I go through 16 crystals of space group Cm one by one, calculating the maximum zone-centre phonon frequency without LO shift with LDA in CP2K 2026.2, until one is within 9.0 cm⁻¹ of 625.7 cm⁻¹.

I collect the mean nearest-neighbour distance of each candidate from earlier calculations in the table below.

| candidate | mean nearest-neighbour distance (Å) |
|---|---|
| Al2GaInSb4 | 2.6478 |
| ZnInCuSe3 | 2.4120 |
| TiMoS4 | 2.3789 |
| Hg4Se3S | 2.5815 |
| GaInAsN | 2.1277 |
| Ga3InSb3As | 2.5607 |
| AlCuBr2Cl2 | 2.3887 |
| GaIn2As2P | 2.4412 |
| ZnCdBr2Cl2 | 2.5221 |
| Sb4TeSe5 | 2.8350 |
| Ni3Sn2Bi2 | 2.5918 |
| Al2GaSb2As | 2.5087 |
| Al4SbAs3 | 2.4586 |
| Al2InSb2As | 2.5467 |
| Bi2Sb2Te5S | 2.9743 |
| Si4GeSn3 | 2.4635 |

For crystals of space group Cm, earlier results suggest that the maximum zone-centre phonon frequency without LO shift is mostly lower where the mean nearest-neighbour distance is larger. I pick candidates on that basis.

I begin with ZnCdBr2Cl2 and get 238.7 cm⁻¹.

Too low, so next a crystal with a smaller mean nearest-neighbour distance: TiMoS4, at 2.3789 Å. It gives 412.9 cm⁻¹.

Taking the last two results as a straight line, the target lies at a mean nearest-neighbour distance near 2.2040 Å, so I calculate GaInAsN (2.1277 Å) next: 628.7 cm⁻¹.

This is the crystal I was looking for, and the search ends after three runs.